The question was at which biaxial strain in the (001) plane the minimum direct gap of NaF (rock salt) reached 6.037 eV, within 0.006 eV. We answered it with PBEsol calculations in Quantum ESPRESSO. We could run the calculations at -0.5, 0, +0.5 and +1 % and at no other settings.

First we tried 0 %. That gave 6.117 eV.

This was too high. With one run only, the direction was unknown. A run at -0.5 % gave 6.157 eV.

We drew a straight line through the last two results. It hit the target near +1.00 %. We ran the closest setting, +1 %, and got 6.037 eV.

The result was close enough to the target of 6.037 eV. The search ended after three runs.

Here is the full record of runs, from first to last.

```
strain (%)	minimum direct gap (eV)
0	6.117
-0.5	6.157
1	6.037
```